This section searches 10 crystals that contain magnesium for one with a density of 4.940 g/cm³, to within 0.100 g/cm³. Candidates are calculated one at a time with r2SCAN in the unnamed plane-wave code. The known values of the mean atomic mass for the candidates are collected in the following table.

```
candidate           mean atomic mass (u)
Mg3Zn2HgSe2S4 (Cm)                  57.5
Mg3SeS2 (Cmcm)                      36.0
La4Mg3Zn (Im-3m)                    86.7
MgGa2Te4 (I-4)                      96.3
Ba2MgTeO6 (Fm-3m)                   52.3
MgAl (Pmma)                         25.6
BaMg4 (I4/mmm)                      46.9
Sr2MgB2O6 (C2/m)                    28.8
MgCdTe2 (P3m1)                      98.0
Mg3Sn2S2 (R-3m)                     53.5
```

The choice was guided by a trend seen in earlier results for crystals that contain magnesium, namely that a higher mean atomic mass mostly comes with a higher density. The first candidate is La4Mg3Zn, and its density comes out as 4.793 g/cm³. With the result too low, MgGa2Te4 is chosen next for its higher mean atomic mass of 96.3 u. It gives 4.895 g/cm³. With this result the search is complete: this crystal is the one that was looked for, and it took two runs to find it.